We look for a crystal with a formation energy of −0.5622 eV/atom, within 0.1000 eV/atom. There are 8 crystals that contain molybdenum to choose from. Each candidate is calculated on its own, with PBE in SIESTA 5.4.2.

For every candidate, the mean atomic mass is known in advance. Here it is.

| candidate | structure | mean atomic mass (u) |
|---|---|---|
| NbMo2 | Fmmm | 94.9 |
| LiLaMo2O8 | I-4 | 38.8 |
| Re3Mo | Pmm2 | 163.6 |
| CrMo3N4 | P2/m | 49.5 |
| Ti2CrMo3N6 | P-31m | 43.3 |
| TaMoN | P3m1 | 97.0 |
| Ca2TiMoO6 | I4/m | 32.0 |
| W2Mo | I4/mmm | 154.5 |

Earlier results for crystals that contain molybdenum show a pattern. Those with a higher mean atomic mass mostly have a higher formation energy. This guides our choice.

Candidate 1 is W2Mo. We get a formation energy of −0.0072 eV/atom. Too high. We move to a lower mean atomic mass and choose TaMoN, whose mean atomic mass is 97.0 u. The result is −0.5785 eV/atom. The search ends here, after two runs. This is the crystal we looked for.